Calculations with PBEsol in the unnamed code were run to find the biaxial strain in the (0001) plane that brings the mean nearest-neighbour distance of Si3As4 (P31c) to 2.350 Å, within 0.001 Å. Only the following settings are available for the runs: -3.6, -2.4, -1.2 and 0 %.

With the first setting, 0 %, the value is 2.373 Å. So far the value is too high. Since stretching a crystal usually moves its atoms apart, the next setting lies on the side that corrects this, and -1.2 % gives 2.364 Å. A straight line through the last two runs reaches the target at about -3.1 %. The nearest available setting is -3.6 %, which gives 2.350 Å. The target of 2.350 Å is met within the tolerance, and no further runs are needed.